At what strain along [11-20] under uniaxial stress does the volume per atom of Ti2InC (P6_3/mmc) reach 14.875 Å³, within 0.010 Å³? We answer this with PBEsol calculations in VASP 6.6.1. The settings open to us are limited to 0, +0.75, +1.5 and +2.25 %.

A first calculation at 0 % yields 14.674 Å³. The current value is too low. As stretching a crystal usually gives it more volume, +1.5 % is the sensible next step, and it gives 14.810 Å³. The last two points, joined by a straight line, meet the target at about +2.22 %. We used +2.25 %, the nearest setting, which gives 14.878 Å³. That is close enough: 14.878 Å³ at +2.25 %, against a target of 14.875 Å³.